### Finding the biaxial strain in the (0001) plane at which AlInSbP (R3m) reaches a set mean nearest-neighbour distance

This search finds the biaxial strain in the (0001) plane that gives AlInSbP (R3m) a mean nearest-neighbour distance of 2.4988 Å, within 0.0020 Å. Each run is an r2SCAN calculation in VASP. No setting other than -2, -1, 0, +1 and +2 % can be run.

Run one, at 0 %: 2.4899 Å. The current value is too low, and stretching a crystal usually moves its atoms apart. This points to +1 % as the next setting. It gives 2.4989 Å.

This is within the tolerance, so the search ends. Exactly 2.4988 Å would follow at about +0.99 %, by interpolation between the runs.